**Tuning the band gap of In2TeSe (single layer) by biaxial strain in its plane**

At what biaxial strain in its plane does the band gap of In2TeSe (single layer) reach 1.27 eV, within 0.01 eV? Calculations with LDA in GPAW 26.7.0 were used to find out. The crystal structures were relaxed beforehand with r2SCAN, a different method from the one used for the values here. Calculations are available only at the following settings: -1, 0, +1 and +2 %.

The search begins at 0 %, which gives 1.31 eV.

That is too high, and one run alone does not show which way to move, so a second run was made at +2 %. It gives 1.23 eV.

From the last two runs, a linear estimate places the target at about +1.0 %. At +1 %, the closest available setting, the result is 1.27 eV.

That meets the target within the tolerance, which ends the search after three runs.

The table below lists every run described above, in the order in which they were made.

```json
[
  {"strain (%)": 0, "band gap (eV)": 1.31},
  {"strain (%)": 2, "band gap (eV)": 1.23},
  {"strain (%)": 1, "band gap (eV)": 1.27}
]
```